Which of the crystals of space group I-4 has the desired mean nearest-neighbour distance?

Which of 13 crystals of space group I-4 has a mean nearest-neighbour distance of 2.41 Å, within 0.03 Å? To find out, the mean nearest-neighbour distance is calculated for one candidate at a time with SevenNet-0 in SevenNet. We already have the mean atomic mass for all candidates, and it is listed below.

| candidate | mean atomic mass (u) |
|---|---|
| ZrGeSn2O8 | 44.11 |
| LiGeBO4 | 22.05 |
| K2BaGeO4 | 44.02 |
| Zr2SiGeO8 | 34.26 |
| ZnAg2SnS4 | 66.01 |
| TaOsAs2O8 | 54.08 |
| Ca2WTeO8 | 43.30 |
| ZnAgSbO4 | 51.29 |
| CuAgHgSnTe4 | 125.14 |
| ZnAgPO4 | 38.32 |
| ZnAgAsO4 | 44.60 |
| MgCdSi2As4 | 61.57 |
| BeMoO4 | 28.16 |

The choice of candidates is guided by what earlier results show for crystals of space group I-4, namely that those with a higher mean atomic mass mostly have a larger mean nearest-neighbour distance. The search begins with TaOsAs2O8, which yields 1.95 Å. Since the value lies below the target, we turn to a crystal with a higher mean atomic mass, namely ZnAg2SnS4 with 66.01 u, and obtain 2.43 Å. This crystal is therefore the one the search was looking for.